The aim is to find, among 11 crystals that contain molybdenum, a crystal whose maximum instantaneous d-shell moment comes to 1.814 μB within 0.004 μB. The maximum instantaneous d-shell moment of one candidate at a time is calculated with PBEsol+DMFT in w2dynamics. The geometries come from an earlier relaxation with r2SCAN and were kept as they were for the present calculations. DMFT describes the paramagnet at 600 K. Earlier calculations supply the maximum lasting d-shell moment of the candidates, and the table below gathers these values.

\begin{tabular}{lrr}
\hline
candidate & structure & max. lasting moment of a d shell (μB) \\
\hline
VMoC & P2/m & 0.108 \\
VMoSi4 & C2/m & 0.174 \\
MoGe & P2\_13 & 0.158 \\
NbMoAs4 & P2/c & 0.120 \\
TaAlMoC & P6\_3mc & 0.083 \\
Pd2Mo & Immm & 0.173 \\
Nb3Al2Mo3 & R32 & 0.121 \\
TaNb2MoC2 & P3m1 & 0.074 \\
WMo3 & Fm-3m & 0.091 \\
Lu2WMoO8 & Immm & 1.821 \\
NbMoN2 & P-6m2 & 0.078 \\
\hline
\end{tabular}

In earlier results for crystals that contain molybdenum, a larger maximum instantaneous d-shell moment mostly appears together with a larger maximum lasting d-shell moment, and the search used this relation to decide which candidates to calculate.

For Lu2WMoO8, the first crystal tried, the result is 2.178 μB.

Since the value lies above the target, the search moves to a smaller maximum lasting d-shell moment and takes VMoSi4 (0.174 μB), which yields 1.817 μB.

This crystal is the one that was looked for, and the search stopped here.